We search among 10 crystals that contain barium for one with a band gap of 6.8 eV within 0.3 eV, computing one candidate after the other with PBEsol in the unnamed code.

From earlier calculations we already know the formation energy of every candidate. The table collects these values.

| candidate | formation energy (eV/atom) |
|---|---|
| Ba2ZrPdO6 (Fm-3m) | -2.47 |
| Ba3SrZr2Nb2O12 (I4mm) | -3.14 |
| Ba2SrF6 (P-3m1) | -3.91 |
| Ba2CaNb4PbO12 (I4/mmm) | -2.70 |
| Ba4ClF7 (Pm) | -3.66 |
| Ba3ZrOsO7 (I4mm) | -2.61 |
| BaCa7Pb16 (Pm) | -0.38 |
| BaMgF4 (Cmc2_1) | -3.72 |
| BaSrTi2O6 (P4/mmm) | -3.24 |
| BaHf2PbO6 (Imm2) | -3.00 |

Earlier results on crystals that contain barium guide the search. In that group, crystals whose formation energy is higher mostly have a smaller band gap.

The search begins with BaHf2PbO6 and obtains 3.6 eV. That is too low, so we take a crystal with a lower formation energy: Ba2SrF6, with -3.91 eV/atom. It gives 6.7 eV. The result satisfies the target 6.8 eV, so the search ends here. It takes two runs.